## Finding the share of Cd replaced by Zn that gives Cd2TeSe (P3m1) a chosen lattice parameter a

We look for the share of Cd replaced by Zn at which Cd2TeSe (P3m1) has a lattice parameter a of 4.1879 Å. A result within 0.0200 Å of this counts as a match. All runs use PBEsol in Quantum ESPRESSO. Only the following settings are open to us for calculations: 0, 33.3, 50, 83.3 and 100 %. Any answer must come from one of these.

As a starting point we choose 33.3 %, and the calculation gives 4.3436 Å. This is too high. From one run alone we cannot tell which way to move, so a second run is made at 0 %. It gives 4.4515 Å. A straight line through the last two runs reaches the target at about 81 %. The nearest setting available is 83.3 %, and it gives 4.1843 Å. Because this is within the tolerance, the search is finished after three runs.